**Screening crystals that contain tungsten for a target formation energy**

Question: which of 10 crystals that contain tungsten reaches a formation energy of -0.6937 eV/atom, to within 0.0300 eV/atom? Candidates are run one after another with PBE+D3(BJ) in the unnamed plane-wave code. The volume per atom of every candidate is already known from earlier calculations:

<table>
<tr><th>candidate</th><th>volume per atom (Å³)</th></tr>
<tr><td>CrWO6 (Pm)</td><td>15.0</td></tr>
<tr><td>Nb3WTe4S4 (R3m)</td><td>21.6</td></tr>
<tr><td>ZrWTe2S2 (P-6m2)</td><td>22.7</td></tr>
<tr><td>TaNbWSe4S2 (Cm)</td><td>19.9</td></tr>
<tr><td>NbWTe2S2 (P-6m2)</td><td>21.0</td></tr>
<tr><td>WMoSe4 (P-6m2)</td><td>19.8</td></tr>
<tr><td>WMoSe3S (Pmn2_1)</td><td>19.2</td></tr>
<tr><td>W3MoS4O4 (Cm)</td><td>14.7</td></tr>
<tr><td>TaNbWSe6 (Cm)</td><td>20.6</td></tr>
<tr><td>NbVW2S8 (Pmm2)</td><td>17.5</td></tr>
</table>

Since earlier results for crystals that contain tungsten show a larger volume per atom mostly going with a higher formation energy, the search follows that pattern when choosing candidates. A first calculation for NbVW2S8 gives a formation energy of -1.0136 eV/atom. That is too low, so next comes a crystal with a larger volume per atom: WMoSe4, at 19.8 Å³. It gives -0.6202 eV/atom. Drawing a straight line through the last two points, the target should sit near a volume per atom of 19.4 Å³. WMoSe3S is nearest among those left, with 19.2 Å³, and comes out at -0.7141 eV/atom. So this is the crystal we were looking for.